Target: minimum optical phonon frequency of 74.3 cm⁻¹ for Zr3PbO4F6 (Fm-3m), within 1.0 cm⁻¹. Setting to vary: pressure. Calculations with PBEsol in the unnamed code. We can compute at 0, 4, 8, 12 and 16 GPa and at no other settings.

First calculation at 0 GPa gives 55.0 cm⁻¹.

The value from the first run was too low. That run was already at an end of the available settings. So the search moves to the one side left. Next is 4 GPa, with 61.0 cm⁻¹.

From a straight line through the last two results: about 12.9 GPa. Nearest setting, 12 GPa, gives 70.5 cm⁻¹.

By a straight line through the last two points, the target lies at about 15.2 GPa. The run at 16 GPa, the closest setting available, gives 74.4 cm⁻¹.

Close enough to 74.3 cm⁻¹. Search done after four runs.